Search for a target formation energy among crystals that contain scandium

The aim is to find which of 9 crystals that contain scandium has a formation energy of -0.50 eV/atom, within 0.10 eV/atom. The formation energy is calculated for one candidate at a time with PBE in VASP.

Values of volume per atom from earlier calculations are available for all candidates and are given below.

| candidate | structure | volume per atom (Å³) |
|---|---|---|
| Sc5ZrN6 | C2/m | 11.61 |
| SrSc2SnO6 | R32 | 13.33 |
| ScInO3 | C2/m | 13.06 |
| ScAlInBiO6 | R3 | 13.74 |
| ScInSiGeO7 | C2 | 12.64 |
| ScNbO4 | P2/c | 11.91 |
| Y2Sc3N5 | C2/m | 12.84 |
| Rb2KScH6 | Fm-3m | 19.43 |
| ScAl3O6 | Cm | 9.93 |

In selecting candidates, use was made of the observation that crystals that contain scandium with a larger volume per atom mostly have a higher formation energy, according to earlier results.

Starting with ScInO3, the calculated value is -2.49 eV/atom. The result lies below the target, so Rb2KScH6, whose volume per atom is larger at 19.43 Å³, is calculated next. It yields -0.27 eV/atom. Since the result is too high, ScAlInBiO6 is chosen next for its smaller volume per atom of 13.74 Å³. Its calculated value is -2.18 eV/atom. Within the set of candidates, the search produced no match. According to the results and the rule governing the search, a volume per atom between 13.74 Å³ and 19.43 Å³ would be required. No untried candidate has a value in this interval. The result closest to it was -0.27 eV/atom, for Rb2KScH6.